Which of 9 crystals of space group I-42m has an effective electron mass of 0.57 mₑ, within 0.09 mₑ? To find out, the effective electron mass is calculated for one candidate at a time with r2SCAN+SOC in the unnamed code. The band gap of every candidate is already known from earlier calculations, as the following table shows.

| candidate | band gap (eV) |
|---|---|
| Hf3SnO8 | 4.456 |
| VCu3O4 | 0.416 |
| Mg2GaAgTe4 | 1.528 |
| ZrHf3O8 | 5.043 |
| VAg3O4 | 0.826 |
| Hf3TiO8 | 3.874 |
| CdAg2SiTe4 | 0.447 |
| MgCu2SiSe4 | 1.204 |
| Na3VO4 | 4.325 |

The choice of candidates is guided by what earlier results show for crystals of space group I-42m, namely that those with a larger band gap mostly have a larger effective electron mass.

We start with Hf3TiO8, for which the calculation gives 3.02 mₑ. That result is too high, so a crystal with a smaller band gap comes next: VCu3O4, whose band gap is 0.416 eV. It gives 0.59 mₑ. With that, the search is over, since this crystal matches the target within the tolerance after two runs.